### A target maximum zone-centre phonon frequency without LO shift among crystals that contain zinc

This search goes through 12 crystals that contain zinc to find one with a maximum zone-centre phonon frequency without LO shift of 403 cm⁻¹, within 20 cm⁻¹. Candidates are calculated one by one with PET-OMAD-S+D3(BJ), using UPET. Before choosing, we collect what is already known. Earlier calculations provide the bulk modulus for each candidate:

```
candidate           bulk modulus (GPa)
Zn5CdTe3Se3 (P3m1)                  57
Zn6TeSe3S2 (P3m1)                   68
Zn2CdHg2Te5 (Imm2)                  49
MgZnSe2 (R3m)                       57
Zn4Te3Se (Pmm2)                     57
Zn2Cd4Se3S3 (P3m1)                  63
MgZn5S6 (Pmm2)                      77
MgZn2CdSe4 (Pm)                     58
MgZnCd2Se4 (Amm2)                   56
Zn3Bi2S2Cl8 (C2/m)                  39
Zn2IN (P3m1)                        58
ZnSiN2 (R-3m)                      265
```

For crystals that contain zinc, earlier results give a useful rule: when the bulk modulus is higher, the maximum zone-centre phonon frequency without LO shift is mostly higher too. The choice below follows this rule.

1. Starting with MgZnCd2Se4, we obtain 308 cm⁻¹.
2. To raise the result, we choose a higher bulk modulus. The candidate MgZn5S6 (77 GPa) gives 387 cm⁻¹.

This crystal meets the target of 403 cm⁻¹ within the tolerance. The search ends here, after two runs.